A hunt through crystals of space group Fm-3m for a given minimum optical phonon frequency

We look among 16 crystals of space group Fm-3m for a minimum optical phonon frequency of 153.6 cm⁻¹, within 7.0 cm⁻¹. The minimum optical phonon frequency is computed for a single candidate at a time, using r2SCAN in GPAW. For each candidate, the volume per atom comes from earlier calculations. They are listed here.

| candidate | volume per atom (Å³) |
|---|---|
| K3Bi | 39.272 |
| Cs2SnCl6 | 31.671 |
| Na3P | 20.767 |
| Cs2LiLaCl6 | 30.686 |
| Cs2TeI6 | 46.787 |
| Li3Ag | 16.858 |
| Na3Hg | 27.853 |
| Li3Pb | 18.636 |
| Mg2FeH6 | 7.151 |
| Au3Sn | 19.450 |
| Li3Hg | 17.479 |
| Li3Sb | 17.661 |
| Cs2LiInCl6 | 27.553 |
| Li3Bi | 19.003 |
| Ca2FeH6 | 9.488 |
| Rb2SnCl6 | 28.990 |

The choice follows a trend seen in earlier results for crystals of space group Fm-3m. In these crystals, the minimum optical phonon frequency mostly falls as the volume per atom rises. A larger volume per atom usually means a lower minimum optical phonon frequency. We start with Ca2FeH6. The result is 217.1 cm⁻¹. That is too high. So the next crystal should have a larger volume per atom. We pick Au3Sn, with 19.450 Å³. It gives 74.6 cm⁻¹. Draw a straight line through the last two points. It reaches the target at a volume per atom of roughly 13.927 Å³. Li3Ag, at 16.858 Å³, is the closest match left. It gives 174.4 cm⁻¹. A linear estimate puts the ideal volume per atom at about 17.398 Å³. Among those left, Li3Hg is nearest with 17.479 Å³. It gives 163.7 cm⁻¹. Too high. Li3Pb has a larger volume per atom, namely 18.636 Å³, so it comes next. It gives 193.9 cm⁻¹. Li3Pb breaks the rule of thumb. Its result is further from the target. Other things besides the volume per atom matter. The search continues. To bring the value down, we need a larger volume per atom. Li3Bi has 19.003 Å³ and gives 155.4 cm⁻¹. That does it. Li3Bi gives 155.4 cm⁻¹, within range of 153.6 cm⁻¹.